### Screening point defects in crystals that contain selenium for a chosen change in volume per atom

We have 11 point defects in crystals that contain selenium, and we want the one whose change in volume per atom comes to -0.6 %, give or take 0.1 %. Each candidate gets its own PBE+D3(BJ) calculation in VASP 6.6.1. Earlier calculations give us the distance to the site's neighbours of every candidate, as listed here:

| candidate | crystal structure | defect | mean distance to neighbours (Å) |
|---|---|---|---|
| ZnCdSeS | R3m | 25% P | 2.3678 |
| W3MoSe8 | Pmm2 | 12.5% Br | 2.6512 |
| Ga2In2SeS3 | P3m1 | Zn-doped, +1.5% biaxial strain in the (0001) plane, cell of 32 atoms | 2.4865 |
| Ga4SeS3 | P3m1 | As-doped, −2.4% biaxial strain in the (0001) plane, cell of 32 atoms | 2.4704 |
| HfSnSe3S | P3m1 | Te-doped, cell of 24 atoms | 2.8708 |
| VW3Se4S4 | P-6m2 | 8.33% I | 2.7480 |
| NbWSe2S2 | P3m1 | 12.5% Sb | 2.9527 |
| NbWTe2Se2 | P3m1 | Cl-doped, cell of 24 atoms | 2.5835 |
| Pt2TeSe2S | P3m1 | As-doped, cell of 24 atoms | 2.5358 |
| W3MoSe6S2 | Pm | As-doped, cell of 24 atoms | 2.5415 |
| TaSe2 | CdI2 type | 12.5% P, −2.25% biaxial strain in the (0001) plane | 2.4589 |

We can use a trend from earlier results: among point defects in crystals that contain selenium, the distance to the site's neighbours and the change in volume per atom mostly rise together. So when the change in volume per atom should be larger, we pick a candidate whose distance to the site's neighbours is larger.

Our first choice is Zn-doped Ga2In2SeS3, and we get -2.4 %. With the value below the target, W3MoSe8 with 12.5% Br is tried next for its larger distance to the site's neighbours of 2.6512 Å. The result is 1.1 %. From the last two results, a straight line says we need a distance to the site's neighbours of roughly 2.5712 Å. Among the remaining crystals, Cl-doped NbWTe2Se2 is nearest with 2.5835 Å. Its result is -0.4 %. If we draw a straight line through the last two points, the target sits near a distance to the site's neighbours of 2.5745 Å. The nearest remaining candidate is As-doped W3MoSe6S2, at 2.5415 Å, which gives -0.6 %. This is the crystal we were looking for, so the search ends here.